Which of 11 crystals that contain bismuth has an elastic constant C13 of 34 GPa, within 3 GPa? The elastic constant C13 is calculated with SevenNet-l3i5+D3(BJ) in SevenNet 0.13.0, one candidate at a time.

The formation energy of each candidate is known from earlier calculations:

| candidate | structure | formation energy (eV/atom) |
|---|---|---|
| Sr2Ca2BiSbO | I4mm | -1.6723 |
| Bi8Se9 | R-3m | -0.3590 |
| Bi2Se3 | R-3m | -0.4068 |
| LaBiTe2O | P4/nmm | -1.5894 |
| BiSbS3 | R3m | -0.4122 |
| Na2NbBiO6 | R3 | -1.8073 |
| AgBiO2 | P4mm | -0.6398 |
| Sr2ScBiO6 | P4/mmm | -2.4433 |
| Al4BiAs3 | P3m1 | -0.2396 |
| LaAl2BiO6 | P4/mmm | -2.7861 |
| NaSn2BiO6 | P4/mmm | -1.5302 |

The choice is guided by earlier results for crystals that contain bismuth: where the formation energy is higher, the elastic constant C13 is mostly lower.

First candidate: BiSbS3, giving 30 GPa. The result is too low, so AgBiO2 follows, with a lower formation energy of -0.6398 eV/atom. It yields 36 GPa. After two runs, AgBiO2 meets the target with 36 GPa.